This section locates, by r2SCAN+D3(BJ) calculations in VASP, the share of In replaced by Ga for which the lattice parameter a of In4Te2SeS (Cm) equals 17.2135 Å within 0.0400 Å. Calculations are available only at 0, 25, 50, 75 and 100 %.

We begin at 100 %, which gives 16.4842 Å. Starting from an extreme setting, the first run fell short of the target. With one side of the range excluded, 50 % was chosen next and gave 17.0047 Å.

From the last two runs, a linear estimate puts the target at about 30 %. The closest available setting is 25 %, which gives 17.2398 Å. With this, the search for 17.2135 Å is complete after three runs.